### Tuning the mean nearest-neighbour distance of LaAgSb2 (P4/nmm) by biaxial strain in the (100) plane

Here the biaxial strain in the (100) plane is varied until the calculated mean nearest-neighbour distance of LaAgSb2 (P4/nmm) lies within 0.002 Å of 3.046 Å. All runs use r2SCAN in VASP. Runs are possible only at the following settings: -2.4, -1.2, 0, +1.2 and +2.4 %.

The first run, at 0 %, gives 3.039 Å. The value obtained so far is too low. Because stretching a crystal usually moves its atoms apart, the search moves to +2.4 %, which gives 3.051 Å.

Drawing a straight line through the two most recent results puts the target near +1.4 %, so the next run uses the closest available setting, +1.2 %, and obtains 3.045 Å. This result lies within the tolerance around the target of 3.046 Å, so the search stops here after three runs.

Each run mentioned above appears in the table below, listed in the order of execution.

```
strain (%)	mean nearest-neighbour distance (Å)
0	3.039
2.4	3.051
1.2	3.045
```